This memo tracks a search on ZrS2 (single layer). The strain along a shortest lattice vector under uniaxial stress is varied until the band gap is 2.707 eV within 0.009 eV. All runs use PBE0@PBE in GPAW. Geometry relaxation was done with a different method, PBE, before these calculations. We can run at -1.5, -0.75, 0, +0.75 and +1.5 % and at no other setting.

The first run is at 0 %. It gives 2.875 eV.

The value is above target. To find the direction, we run at -1.5 %. Result: 2.713 eV.

This is within the tolerance. The search ends after two runs.